# Looking for a target Debye temperature among crystals of space group P4/mmm

Goal: among 13 crystals of space group P4/mmm, find one whose Debye temperature is 280.50 K, allowing 10.00 K either way. We run PET-OMat-S in UPET for one candidate at a time.

For each candidate the mean atomic mass is already available:

```
candidate   mean atomic mass (u)
YHfN2                       73.9
Sr2CaAsBr3                  75.7
Ti2AlAg                     57.6
AgPd2Sn                    109.9
AlFe5Si4                    41.9
Cs2HgPbBr6                 115.3
LaGa5Pt                     97.5
MnFePt6                    160.2
Fe4CoPd5                    81.4
PbSnS2                      97.5
ZrTaSi2                     82.1
Ti3TaCu2                    75.3
Al3PtRu2                    79.7
```

Among crystals of space group P4/mmm, a higher mean atomic mass has mostly gone together with a lower Debye temperature in earlier results, which helps guide the choice here.

The first candidate, Al3PtRu2, gives 431.60 K. Too high, so the next candidate should have a higher mean atomic mass. We take AgPd2Sn (109.9 u) and get 227.16 K. That is too low, so we pick a crystal with a lower mean atomic mass next: LaGa5Pt, whose mean atomic mass is 97.5 u. It gives 287.34 K. The result falls inside the tolerance, so this crystal is the one we were after.